For ScAlGaInAs4 (Pm), the question was at which pressure its lattice parameter c would equal 7.225 Å, within 0.003 Å. It was answered with PBEsol calculations run in VASP. No runs were possible at settings other than 0, 0.5, 1 and 2 GPa.

The search began at 0 GPa, which gave 7.282 Å. At this point the result was too high. It is known that pressure usually shortens the lattice parameters, so the search moved to 1 GPa. This gave 7.250 Å. The straight line through the two latest points met the target at about 1.78 GPa. At 2 GPa, the nearest available setting, the result was 7.223 Å. That value was close enough to 7.225 Å, and the search stopped there, having taken three runs.